## Screening crystals that contain selenium for a given density

Among 12 crystals that contain selenium, the search looks for a density of 5.281 g/cm³, allowing 0.200 g/cm³. Each candidate is calculated separately with rVV10 in the unnamed code.

The candidates and their known mean atomic masses:

```
candidate	mean atomic mass (u)
Sc5SbTe7Se2 (P3m1)	93
Ta2W2Te4SeS3 (P3m1)	118
H4SeCN2 (P-42_1m)	15
ReWSeS3 (P3m1)	91
Nb3WTe6Se2 (P3m1)	116
GeSnSe2 (P2_1/m)	87
GeSe2 (Pa-3)	77
Zn2Al2Se5 (P-3m1)	64
Au8WSe6S (P3m1)	142
Pt2SeS3 (P3m1)	94
Mg2AsPSe6 (R3)	63
MoTeSe (Pmn2_1)	101
```

The search is guided by earlier results for crystals that contain selenium, in which a higher mean atomic mass mostly came with a higher density. Run 1: MoTeSe, with a density of 6.733 g/cm³. This is too high, so the next candidate has a lower mean atomic mass: GeSe2, with 77 u. It gives 4.852 g/cm³. Fitting a straight line to the last two points places the target near a mean atomic mass of 82 u. GeSnSe2, with 87 u, is nearest among those left and yields 5.355 g/cm³. This matches 5.281 g/cm³ within the tolerance. The search ends here.